The aim here is to find at which strain along [110] under uniaxial stress the volume per atom of SiC (zinc blende) comes to 10.39 Å³, within 0.01 Å³. I answer this with MACE-MPA-0 calculations in MACE 0.3.16. Calculations can be carried out only at the following settings: -2.4, -1.6, -0.8 and 0 %.

My first run used 0 % and gave a value of 10.55 Å³. Given that stretching a crystal usually gives it more volume, and that the value so far was too high, the appropriate next setting was −0.8 %. At this setting I found 10.50 Å³. A straight line through the last two runs reaches the target at about −2.56 %. The nearest available setting is −2.4 %, which gave 10.39 Å³. The result agrees with the target within the tolerance, and the search was complete after three runs.